The biaxial strain in the (001) plane at which the density of TaNb2C3 (Immm) reaches 10.17 g/cm³ within 0.03 g/cm³ is sought. It is determined by LDA calculations with the unnamed plane-wave code. Only -2, -1, 0, +1 and +2 % are supported as settings for new runs.

The first run, at 0 %, gives 10.31 g/cm³. It is known that stretching a crystal usually lowers its density. With the current value too high, +1 % was therefore chosen next, and 10.17 g/cm³ was obtained. This result lies within the tolerance of the target value, so no further runs were made.